# Search among sheets that contain selenium for a specified electron affinity

Among 11 sheets that contain selenium, the one with an electron affinity of 4.60 eV, within 0.05 eV, was sought. The electron affinity was calculated for one candidate at a time at the PBE+D3 level with GPAW 26.7.0. All calculations were performed on geometries previously relaxed with PBE+D3(BJ).

The following table lists the candidates together with their band gap, taken from earlier calculations.

```
candidate                             form  band gap (eV)
InCuP2Se6                     single layer           0.61
Bi2Sb2Te5Se                   single layer           0.81
Bi2Se3                            3 layers           0.38
GaSe                              2 layers           1.52
InSe         turned 180°, Se over a hollow           1.01
GaIn2Se3                      single layer           1.62
Sb2Se3                        single layer           0.85
Sb4Te3Se3                     single layer           0.38
ZnSe                              2 layers           2.02
SnSe2                 parallel, Se over Se           0.73
Ga2SeS                            4 layers           1.49
```

Among sheets that contain selenium, a larger band gap has been found in earlier results to go mostly with a smaller electron affinity, and the selection was guided accordingly.

The search was started with GaSe, giving 3.73 eV.

Since the value fell short of the target, SnSe2, with a smaller band gap of 0.73 eV, was calculated next, yielding 5.02 eV.

A straight line through the last two results put the target at a band gap of about 0.99 eV. Of the candidates left, InSe came nearest, at 1.01 eV, and gave 4.59 eV.

This crystal is therefore the one that was sought, and the search was ended.